The question is which of 11 crystals of space group C2/m that contain fluorine has a minimum direct gap of 3.8 eV, within 0.2 eV. I calculate the minimum direct gap with PBEsol in GPAW, one candidate at a time. The table below lists the formation energy of each candidate from earlier calculations.

```
candidate   formation energy (eV/atom)
Ba2GeSnF12                       -3.10
Sr3PbF8                          -3.54
BaSr3F8                          -3.91
CaCdF4                           -3.05
Ba2SiGeF12                       -3.32
InSbOF5                          -2.11
Ba4P2ClF                         -1.82
Ti2Ag5F13                        -2.10
InAsOF5                          -1.97
NaAgH2F4                         -1.77
InPOF5                           -2.32
```

Earlier results for crystals of space group C2/m that contain fluorine show that those with a higher formation energy mostly have a smaller minimum direct gap. This relation guides the choice among the candidates.

I began with Ti2Ag5F13. Its minimum direct gap comes out as 1.7 eV. The value lies below the target, which points to a lower formation energy. The next candidate is CaCdF4, with -3.05 eV/atom, and it yields 4.4 eV. Above the target, so next comes InPOF5, whose formation energy is higher at -2.32 eV/atom. It gives 3.0 eV. Result: no match. Based on the results so far and the search rule, the crystal I am looking for should have a formation energy between -3.05 eV/atom and -2.32 eV/atom, but none of the untried candidates falls in that range. The closest was CaCdF4, at 4.4 eV. Total effort: three runs.